### Finding the strain along [001] under uniaxial stress that gives Nb2O5 (Pmmn) the wanted mean nearest-neighbour distance

At what strain along [001] under uniaxial stress does Nb2O5 (Pmmn) reach a mean nearest-neighbour distance of 1.879 Å, within 0.001 Å? To find out, I run calculations with CHGNet 0.3.0 in the chgnet package. The calculations can be set up at -2, -1, 0, +1 and +2 %, and at no other settings.

The run at -2 % comes out at 1.893 Å. The value from the first run, taken at an end of the range, was too high. The settings left to try all lie on the same side of it. Of these, -1 % is next, with a result of 1.890 Å. Linearly, the last two runs point to about +2.7 %. The run at +2 %, as close as the settings allow, gives 1.879 Å. This lies within the tolerance of the target, so the search ends here.